The question addressed here is at which share of Sc replaced by Hf the volume per atom of Sc6FeSb2 (P-62m) reaches 21.5 Å³, within 0.1 Å³, and it is answered by PBE calculations in SIESTA 5.4.2. Calculations are available only at 0, 16.7, 66.7, 83.3 and 100 %, so the answer can be given only in terms of these settings.

The search begins at 66.7 %, where the calculation yields 21.1 Å³. This value is below the target, and to find out which way to proceed a second run is made at 83.3 %, which gives 21.0 Å³.

From a straight line through the last two results, the target should be reached at about 0 %, and the run at the nearest available setting, 0 %, yields 22.0 Å³. Because the results at 0 % and 66.7 % lie on either side of the target, 16.7 %, a setting between the two, is chosen next, and it gives 21.7 Å³. Since the target of 21.5 Å³ falls between the results at 16.7 % and 66.7 %, two adjacent settings, and neither is within the tolerance, the search concludes without a match. The nearer of the two is 16.7 %, which gave 21.7 Å³, and a linear interpolation suggests that the target would be reached near 33 %.